Finding the biaxial strain in the (001) plane at which Ga3InAs2P2 (Pmm2) reaches a given volume per atom

Calculations with PBEsol in VASP are used to find the biaxial strain in the (001) plane that brings the volume per atom of Ga3InAs2P2 (Pmm2) to 22.84 Å³, within 0.02 Å³. Calculations are available only at the following settings: -0.5, 0, +0.5 and +1 %.

The search begins at 0 %, with a result of 22.62 Å³.

It is known that stretching a crystal usually gives it more volume. As the value is too low, the search moves to +0.5 % and obtains 22.74 Å³.

By a linear estimate, the target lies at about +0.92 %. The next run uses the nearest available setting, +1 %, and gives 22.85 Å³.

The value falls inside the tolerance around the target, 22.84 Å³, and the search ends.